Minimum direct gap of Si3GeO8 (Pmmm) as a function of strain along [100] under uniaxial stress

Which strain along [100] under uniaxial stress brings the minimum direct gap of Si3GeO8 (Pmmm) to 4.793 eV? We accept results within 0.010 eV. Each run is done with VASP at the r2SCAN level. Runs can be done at 0, +0.5, +1 and +1.5 % and nowhere else. Any answer has to come from one of these settings.

The first run, at 0 %, gives 4.871 eV.

The opening run used one end of the settings. Its value is above what we want. Only the settings on one side can help now. With +1 %, the result is 4.761 eV.

A straight line through the last two points hits the target near +0.71 %. Running at +0.5 %, the closest setting, gives 4.816 eV.

The search ends without a match. The target, 4.793 eV, falls between the results for the neighbouring settings +0.5 % and +1 %. Both miss it by more than the tolerance. +0.5 % comes closest, at 4.816 eV. Interpolating linearly gives about +0.71 %.